Among 15 crystals of space group P2_1/m, one with a density of 13.1 g/cm³ is sought. The tolerance is 0.3 g/cm³. Calculations run one by one with CP2K 2026.2 and PBE.

For each candidate, the mean atomic mass is known in advance:

| candidate | mean atomic mass (u) |
|---|---|
| VCo2PtSi2 | 70 |
| GeSn2P4 | 62 |
| YGa2N3 | 45 |
| VPt2Si | 117 |
| ZrTiSe4 | 76 |
| CuAg2Sn | 99 |
| NiPdGe2 | 78 |
| GeSn2As4 | 87 |
| Pd2SiGe | 78 |
| LaHO2 | 43 |
| VCo2NiSi2 | 47 |
| TiPdSi2 | 53 |
| ZrTaSi2 | 82 |
| GeSn2N4 | 52 |
| NiPd2IrGe2 | 102 |

For crystals of space group P2_1/m, the mean atomic mass and the density tend to rise together. A higher mean atomic mass usually means a higher density. The search uses this pattern.

The calculation for GeSn2N4 comes first. Its density is 5.5 g/cm³. The result falls short. Next comes NiPd2IrGe2, with a higher mean atomic mass of 102 u. The calculation gives 11.2 g/cm³. The value is too low. The search moves to a higher mean atomic mass. For VPt2Si, with 117 u, the result is 13.0 g/cm³. This result meets the target of 13.1 g/cm³. The search ends with this crystal.